The question: which of 10 crystals of space group R3m has a longitudinal speed of sound of 4.54 km/s, within 0.20 km/s? We calculate the longitudinal speed of sound with MACE-MPA-0 in MACE 0.3.16, one candidate at a time. Each candidate's mean atomic mass is known in advance, and the table lists it.

```
candidate,mean atomic mass (u)
ScTaPd2Sn2,112.69
Ni2CuRu,70.50
TaNbSiC,78.49
YSc2Al2N5,30.28
Zn5TeSeS3,62.97
YTlSeS,101.08
Ti2TaNbCo8,70.09
Al8C4S3O,23.50
LaScCO,52.97
Sn4Se3S5,72.67
```

The choice is guided by earlier results for crystals of space group R3m, in which those with a higher mean atomic mass mostly have a lower longitudinal speed of sound.

We begin with Al8C4S3O, which gives 7.74 km/s. Above the target, so we choose Sn4Se3S5, whose mean atomic mass of 72.67 u is higher, and obtain 3.69 km/s. A straight line through the last two results puts the target at a mean atomic mass of about 62.35 u. Of those left, Zn5TeSeS3 comes nearest (62.97 u), and it gives 4.40 km/s. This crystal meets the target, and we stop after three runs.